## Adjusting the pressure to reach a set Fermi velocity in ScB2 (P6/mmm)

To establish the pressure that gives ScB2 (P6/mmm) a Fermi velocity of 6.15 ×10⁵ m/s (tolerance 0.01 ×10⁵ m/s), a series of PBEsol calculations was performed with VASP. Runs are available at 0, 5, 10, 15 and 20 GPa and at no other settings.

An initial calculation at 0 GPa returned 6.08 ×10⁵ m/s. An extreme setting was used for the first run, and its value fell short of the target. The remaining candidates therefore all lay to one side of it. Moving to 10 GPa gave 6.20 ×10⁵ m/s. From a linear estimate through the last two runs, the target should be reached at roughly 5.8 GPa. At 5 GPa, the closest accessible setting, the value was 6.14 ×10⁵ m/s. This meets the target: at 5 GPa, the value is 6.14 ×10⁵ m/s, reached after three runs.

A complete record of these runs, given in the order in which they were performed, appears in the table below.

```
pressure (GPa)  mean Fermi velocity (×10⁵ m/s)
0                                         6.08
10                                        6.20
5                                         6.14
```